Searching crystals of space group P6_3/mmc for a target mean nearest-neighbour distance

Which of 11 crystals of space group P6_3/mmc reaches a mean nearest-neighbour distance of 2.2832 Å, to within 0.0200 Å? Candidates are calculated in turn with PBEsol in VASP.

The mean atomic mass of each candidate is already known and listed below.

```
candidate  mean atomic mass (u)
SrIrAs                   118.25
CdAg3                    109.00
Zr4AlN3                   54.24
HfCd2                    134.44
ZrSi                      59.65
MnAlPt                    92.33
AlCuS2                    38.66
CsHfBr3                  110.22
Nb4InC3                   65.31
RbSn3                    110.40
NiIrGe                   107.85
```

Earlier results for crystals of space group P6_3/mmc show that those with a higher mean atomic mass mostly have a larger mean nearest-neighbour distance, and this guides the choice of candidates.

First, MnAlPt is calculated, giving a mean nearest-neighbour distance of 2.5342 Å. A value that is too high calls for a lower mean atomic mass, so Nb4InC3, whose mean atomic mass is 65.31 u, is calculated next, giving 2.2889 Å. This is the crystal that matches 2.2832 Å, found after two runs.